Calculations with PBE, performed in VASP 6.6.1, are used to determine the biaxial strain in the (0001) plane at which the mean nearest-neighbour distance of Pt6Si2Ge (P-62m) equals 2.4488 Å to within 0.0006 Å. Calculations are available only at the following settings: -2, -1, 0, +1 and +2 %.

Starting at −1 %, one obtains 2.4457 Å. The result up to this point is too low. Given that stretching a crystal usually moves its atoms apart, the setting 0 % is examined next. It gives 2.4471 Å. A linear estimate from the last two runs places the target near +1.2 %. The closest setting available is +1 %, which yields 2.4487 Å. This agrees with the target of 2.4488 Å within the tolerance, and the search ends after three runs.